**Target surface energy: a search through films that contain molybdenum**

Goal: among 16 films that contain molybdenum, a crystal with a surface energy of 2.5 J/m² (within 0.1 J/m²). Each candidate was run singly with PET-MAD-S 1.6 in UPET. The mean nearest-neighbour distance of each candidate was already known from earlier calculations:

| candidate | crystal structure | film | mean nearest-neighbour distance (Å) |
|---|---|---|---|
| Ta3WMo2(101) | P4/mmm | 6.1 Å | 2.6531 |
| HfMoN2(11-20) | P-6m2 | 7.4 Å | 2.1175 |
| WMoN2(100) | Pnnm | 7.3 Å | 2.1033 |
| Nb3Mo4(110) | C2/m | 13.1 Å | 2.6503 |
| MoC(110) | zinc blende | 4.9 Å | 1.9715 |
| Ir3Mo(111) | Cu3Au type | 8.9 Å | 2.5978 |
| MoGeO2(11-20) | R-3m | 5.6 Å | 2.0294 |
| WMo(010) | Cmmm | 6.7 Å | 2.6767 |
| WMo3N2(010) | Imm2 | 8.5 Å | 2.0795 |
| TiMoSi2(100) | Pmn2_1 | 4.0 Å | 2.4976 |
| Ta2WMo2(100) | C2/m | 6.5 Å | 2.6198 |
| TiMoN(110) | I4_1md | 5.9 Å | 1.9717 |
| Mo2Si3Ge(010) | Amm2 | 6.8 Å | 2.5452 |
| TaWMo(100) | Fmm2 | 4.7 Å | 2.6297 |
| W2Mo5(0001) | R-3m | 19.0 Å | 2.6590 |
| VMoGe4(100) | P2_1/m | 18.9 Å | 2.5588 |

Previous results for films that contain molybdenum had shown that the surface energy was mostly higher where the mean nearest-neighbour distance was larger. This was used to pick candidates.

Started with Ta2WMo2(100), which gave 3.1 J/m². To bring the value down toward the target, a smaller mean nearest-neighbour distance was tried: TiMoSi2(100), at 2.4976 Å, which gave 2.0 J/m². The last two results, joined by a straight line, placed the target near a mean nearest-neighbour distance of 2.5531 Å. The nearest candidate left, VMoGe4(100) at 2.5588 Å, was run next and gave 1.8 J/m². VMoGe4(100) went the wrong way, against the rule of thumb. The mean nearest-neighbour distance evidently did not decide the result alone. Continued. Since the value was too low, the next candidate needed a larger mean nearest-neighbour distance. Ir3Mo(111), at 2.5978 Å, was run and gave 2.6 J/m². Its result lay within the tolerance, so this was the crystal looked for. The search ended after four runs.